## Dependence of the volume per atom of In4BP5 (Cm) on share of In replaced by Al

The aim was to find the share of In replaced by Al that brings the volume per atom of In4BP5 (Cm) to 19.6 Å³, within 0.2 Å³. The calculations used SevenNet-0 in SevenNet 0.13.0. No setting other than 0, 25, 50, 75 and 100 % is accessible to the calculations.

At 50 %, the first calculation gave 20.5 Å³. The value was too high, but one run cannot show the direction. We therefore ran a second calculation at 0 % and obtained 22.6 Å³. The last two runs define a straight line that meets the target at roughly 71 %. The nearest setting we could use was 75 %, and it gave 19.6 Å³. This lies within the tolerance of the target value. No further runs are needed.